K3Sb (P6_3/mmc): adjusting uniaxial strain along x to reach a set volume per atom

At what uniaxial strain along x does K3Sb (P6_3/mmc) have a volume per atom of 42.4 Å³, within 0.1 Å³? PBEsol runs in the unnamed code are used to find out. Runs are possible only at 0, +0.75, +1.5 and +2.25 %.

Starting at 0 % yields 41.8 Å³.

Current value: too low. It is known that stretching a crystal usually gives it more volume. Accordingly, +1.5 % comes next and gives 42.4 Å³.

Close enough to 42.4 Å³. The search stops after two runs.